# Searching among crystals of space group P-6m2 for a given formation energy

Among 12 crystals of space group P-6m2, one with a formation energy of -0.3189 eV/atom, within 0.0500 eV/atom, is sought. Candidates are calculated one at a time with PBEsol in Quantum ESPRESSO.

Known values of mean atomic mass for the candidates:

| candidate | mean atomic mass (u) |
|---|---|
| Co3Pt2Re3 | 140.7 |
| Na6BiSb | 58.6 |
| BaY2Zr | 101.6 |
| Ti2S2O | 35.2 |
| Cu6PtRh | 84.9 |
| ZrCo6Si2Pb4 | 102.3 |
| Nb3MoN4 | 53.8 |
| Ti4AlSiC2 | 33.8 |
| ZrCo6Pt4Si2 | 98.6 |
| Sc2GaInS6 | 46.7 |
| Ti2SiGe | 49.1 |
| ScCu2IN2 | 54.5 |

For crystals of space group P-6m2, earlier results link a higher mean atomic mass to a higher formation energy in most cases, which guides the choice of candidate.

1. For Nb3MoN4, the first candidate, the formation energy is -1.0957 eV/atom.
2. That is too low, so a crystal with a higher mean atomic mass comes next: ZrCo6Pt4Si2, with 98.6 u. It gives -0.2751 eV/atom.

This crystal is the one looked for, found after two runs.